Looking through crystals that contain fluorine for a target minimum direct gap

To find, among 11 crystals that contain fluorine, the one with a minimum direct gap of 5.411 eV, within 0.300 eV, I calculated the candidates one by one using SCAN in VASP 6.6.1. For the structures, I took the ones previously relaxed with r2SCAN. Below is a table of the candidates with their mean atomic mass, known in advance.

```
candidate  structure  mean atomic mass (u)
CaCdBiF       P4/nmm                    95
BeF2          P6_222                    16
Zn2SnF6        P-62m                    40
Sn2OF5          C2/m                    44
Tl3GeF7       P4/mbm                    74
K2SnF6         Fm-3m                    35
BaScGeF       P4/nmm                    68
K2WOF4          Cmcm                    44
Cs2LiLaF6      Fm-3m                    53
Li2GeF6         P321                    22
Cs3HF2          Immm                    73
```

Since earlier results for crystals that contain fluorine show that a higher mean atomic mass mostly comes with a smaller minimum direct gap, I let this guide the choice.

For BaScGeF, the first one I calculated, the result was 0.902 eV.

The value fell short, so I went on to K2SnF6, whose mean atomic mass of 35 u is lower. It came out at 6.358 eV.

From a straight line through the last two results I estimated a mean atomic mass of about 41 u, and Zn2SnF6, at 40 u, was the closest one still untried. Its result was 3.831 eV.

The short answer is that we did not find it. Everything we have computed points to a mean atomic mass between 35 u and 40 u, and the rule guiding the search says the same, yet no remaining candidate sits in that interval. Across all three runs, the result that came closest was that of K2SnF6, with 6.358 eV.